### Adjusting strain along [0001] under uniaxial stress to reach a chosen band gap for SiO2 (P3_121)

Runs with PBE+D3 in Quantum ESPRESSO 7.5 are used to pin down the strain along [0001] under uniaxial stress at which the band gap of SiO2 (P3_121) equals 5.819 eV, to within 0.005 eV. These runs used structures relaxed previously with PBEsol. The set-up allows 0, +1.2, +2.4 and +3.6 % only, so any answer has to come from one of these.

At 0 % the calculation returns 5.842 eV. Value too high on the first run, at the limit of the range. With only one side left to try, +2.4 % is the obvious next step. It returns 5.785 eV. The last two runs, joined by a straight line, point to roughly +1.0 %. Running at +1.2 %, the nearest available, gives 5.817 eV. This meets the target of 5.819 eV to within the tolerance, and the search ends.

Table of runs below, listed in the order they were carried out.

```
strain (%)  band gap (eV)
0                   5.842
2.4                 5.785
1.2                 5.817
```